Minimum direct gap of KTaO3 (cubic perovskite) as a function of pressure

At which pressure does the minimum direct gap of KTaO3 (cubic perovskite) come to 3.645 eV, within 0.010 eV? Runs with LAK in VASP were made to find out. No runs were possible between or beyond the listed settings, which were 0, 5, 10, 15 and 20 GPa.

The run at 0 GPa came first and gave 3.482 eV. After the first run at an extreme setting gave a value that was too low, the search was limited to settings on one side. The result for 5 GPa was 3.548 eV. The last two runs, joined by a straight line, met the target near 12.3 GPa. The next run used 10 GPa, as near as was available, and gave 3.604 eV. A straight line through the last two runs reached the target at about 13.7 GPa. The nearest setting available, 15 GPa, gave 3.651 eV. With this the target was reached within the tolerance. The search took four runs in total.